We sought the thickness of a film with (100) faces at which the surface energy of MgO (P4_2/mnm) reaches 0.761 J/m², within 0.008 J/m², using PBE calculations in Quantum ESPRESSO 7.5. Runs can be carried out only at 5.6, 8.3, 11.1 and 13.9 Å, with no intermediate settings.

We began at 13.9 Å, which yields 0.930 J/m².

With the first run placed at one end of the range of settings and its result too high, all remaining candidates lie on a single side. Among them, 11.1 Å comes next, and it gives 0.926 J/m².

This moves toward the target without reaching it, and the next run, further on at 8.3 Å, yields 0.906 J/m².

The value approaches the target but does not yet reach it. Going further, to 5.6 Å, gives 0.764 J/m².

This agrees with the target of 0.761 J/m² within the tolerance, and the search therefore ends here.